Calculations with PET-MAD-S 1.6 in UPET 0.3.1 were used to find the biaxial strain in the (100) plane that brings the volume per atom of TlCu2Se2 (I4/mmm) to 21.76 Å³ within 0.06 Å³. Calculations are available only at -2.4, -1.2, 0, +1.2 and +2.4 %.

The first run, at 0 %, gives 21.23 Å³.

Because stretching a crystal usually gives it more volume and the present value is too low, setting +1.2 % was taken next. It gave 21.50 Å³.

A straight line through the last two runs reaches the target at about +2.4 %. The nearest available setting is +2.4 %, which gives 21.78 Å³.

The result agrees with the target of 21.76 Å³ within the tolerance, so no further runs were made.